This memo tracks a search on HfSnO4 (P-42_1m). The strain along [110] under uniaxial stress is varied until the transverse strain is −0.329 % within 0.040 %. All runs use PBEsol in VASP 6.6.1. Runs are possible at -3, -1.5, +1.5 and +3 % only.

The first run is at +1.5 %. It gives −0.216 %.

Current result: too high. From physics, a crystal that is stretched in one direction usually shrinks across it. So the search moves to +3 %. Result: −0.405 %. The search ends without a match. +1.5 % and +3 % are neighbours, and their results bracket −0.329 %. Both miss the tolerance. The closest is +3 % at −0.405 %. Linear interpolation puts the target near +2.4 %.